The question is which biaxial strain in the (0001) plane brings the in-plane stress of BN (wurtzite) to -35.22 GPa, within 3.00 GPa. It is answered by PBEsol calculations carried out with VASP. Runs are available at -3, -1.5, +1.5 and +3 % and at no intermediate or further settings.

At +3 %, the first calculation gives 28.35 GPa.

So far the result is too high. From physics, more stretching needs more tensile stress. Accordingly, -1.5 % was run next, and it gave -17.41 GPa.

Drawing a straight line through the last two points puts the target near -3.3 %. The run at -3 %, the nearest available setting, gives -37.27 GPa.

This meets the target within the tolerance. The search stops here, with three runs made in total.